The task is to find which of 12 crystals of space group Fm-3m has a mean nearest-neighbour distance of 2.5836 Å, to within 0.0300 Å. The mean nearest-neighbour distance is calculated for one candidate at a time with r2SCAN in the unnamed code.

The candidates and their known mean atomic masses are listed below.

```
candidate  mean atomic mass (u)
Ca2ScTaO6                    40
Rh7Sn                       105
Ba2NbFeO6                    52
Y6Al2N                       67
Sr2MnMoO6                    42
Na6MnCl8                     32
Ba2NaOsO6                    58
Ba2GaOsO6                    63
LiPt7                       172
Sr6SnO8                      51
Sr2MgTeO6                    42
Cs2InAgI6                   125
```

The selection draws on earlier results for crystals of space group Fm-3m, in which a higher mean atomic mass has mostly been accompanied by a larger mean nearest-neighbour distance.

First candidate: Ba2NbFeO6, giving a mean nearest-neighbour distance of 2.1806 Å. The value falls short of the target. We therefore moved to Rh7Sn, whose mean atomic mass is higher at 105 u, and obtained 2.7285 Å. Being too high, this points towards a lower mean atomic mass. The candidate Y6Al2N, with a mean atomic mass of 67 u, gives 2.5827 Å. This crystal meets the requirement, and no further candidates need checking.